The mean nearest-neighbour distance of SnSe2 (single layer) as a function of biaxial strain in its plane

Using PBE in CP2K, we search for the biaxial strain in its plane at which SnSe2 (single layer) has a mean nearest-neighbour distance of 2.745 Å, to within 0.003 Å. Calculations are available only at -1.5, 0, +1.5 and +3 %.

The first run, at 0 %, gives 2.762 Å.
The value so far is too high. Since stretching a crystal usually moves its atoms apart, the next run used -1.5 %, which gave 2.745 Å.
The result meets the target of 2.745 Å within the tolerance, ending the search after two runs.